Calculations with LDA in GPAW 26.7.0 are used to find the biaxial strain in the (001) plane at which the density of TiN (rock salt) equals 5.79 g/cm³ to within 0.02 g/cm³. The search is confined to -4.5, -3, -1.5 and 0 %, since runs are possible at these settings only.

The first run, at 0 %, gives 5.64 g/cm³.
Status: the value is too low. It is known that stretching a crystal usually lowers its density. Setting -1.5 % lies on the side this indicates, and its result is 5.78 g/cm³.
This is within tolerance of the target, and the search ends.